### Locating a specified volume per atom among crystals that contain vanadium

Target: a volume per atom of 13.588 Å³, within 0.200 Å³, among 8 crystals that contain vanadium. Each candidate is calculated with LDA in ABINIT, one after the other.

The known mean atomic mass of the candidates is as follows.

```
candidate	structure	mean atomic mass (u)
V3Sn	Pm-3n	67.88
VN	rock salt	32.47
VH	rock salt	25.98
Ta3V	Fm-3m	148.45
VAlFe2	Heusler	47.40
V3Si	Pm-3n	45.23
VC	rock salt	31.48
V3Ge	Pm-3n	56.36
```

In crystals that contain vanadium, the volume per atom is mostly larger when the mean atomic mass is higher, as earlier results show. The search uses this trend to pick candidates.

The search starts with VAlFe2, which gives 10.866 Å³.

The result is too low, so the next candidate has a higher mean atomic mass: V3Sn, with 67.88 u. It gives 14.298 Å³.

Drawing a straight line through the last two results places the target near a mean atomic mass of 63.64 u. Next is V3Ge (56.36 u), which gives 12.641 Å³.

Result of the search: no match. Over three runs, the computed values together with the search rule have placed the expected mean atomic mass between 56.36 u and 67.88 u, and no untried candidate is in that range. The closest value obtained is 14.298 Å³ for V3Sn.